Finding a crystal with a set formation energy among crystals of space group P6_3mc

Candidates: 12 crystals of space group P6_3mc. Target formation energy: -0.46 eV/atom, within 0.10 eV/atom. Method: MACE-MPA-0+D3(BJ) in MACE, one candidate at a time.

The mean atomic mass of all candidates is already at hand:

\begin{tabular}{lr}
\hline
candidate & mean atomic mass (u) \\
\hline
TiSiO4 & 23.32 \\
YScCO & 40.47 \\
ZnHgS2 & 82.52 \\
HfSiC2 & 57.65 \\
NbTlC2 & 80.33 \\
NbAlC2 & 35.98 \\
YGaCO & 46.66 \\
ZnCdO2 & 52.45 \\
MgZnCdTe3 & 97.48 \\
Zn2CdSe3 & 80.01 \\
HgZnTe2 & 130.29 \\
SiGeO4 & 27.45 \\
\hline
\end{tabular}

The choice is guided by earlier results for crystals of space group P6_3mc. There, a higher mean atomic mass usually means a higher formation energy.

Candidate one is TiSiO4. Result: -2.98 eV/atom. The result is too low. Next is MgZnCdTe3, with a higher mean atomic mass (97.48 u). It gives -0.50 eV/atom. This crystal meets the target of -0.46 eV/atom. The search stops.